Using VASP with PBEsol, the minimum direct gap is calculated for candidates from 8 crystals that contain silicon, one at a time, until one reaches 0.378 eV within 0.080 eV. Earlier calculations give the following values of volume per atom for the candidates.

| candidate | volume per atom (Å³) |
|---|---|
| SiGe3O8 (Pmmm) | 9.03 |
| Si2SnN4 (P2_1/m) | 12.33 |
| Mg3ZnSi2O8 (Pmc2_1) | 10.41 |
| Zr2HfSiO8 (Pmmm) | 11.53 |
| Si7Ge9 (Pm) | 21.44 |
| Si7Ge4Sn (Cm) | 21.89 |
| HfSiO4 (Pmmm) | 10.34 |
| TiSiO4 (Pmmm) | 9.18 |

Among crystals that contain silicon, a larger volume per atom has mostly gone with a smaller minimum direct gap in earlier results. This trend is used to choose which candidate to try.

The search starts with Mg3ZnSi2O8, which gives 4.144 eV. The result lies above the target. The next choice, Si7Ge4Sn, has a larger volume per atom of 21.89 Å³ and gives 0.163 eV. A straight line through the two most recent results gives an estimated volume per atom of 21.27 Å³ for the target. Si7Ge9, whose volume per atom of 21.44 Å³ is the nearest available, gives 0.207 eV. The value falls short of the target, so the next candidate should have a smaller volume per atom. Si2SnN4, at 12.33 Å³, gives 2.300 eV. No crystal meeting the requirement was identified. The results gathered so far, together with the selection rule, indicate a volume per atom in the range 12.33 Å³ to 21.44 Å³. There is no untried candidate in that range. Of the crystals examined, Si7Ge9 came nearest, at 0.207 eV.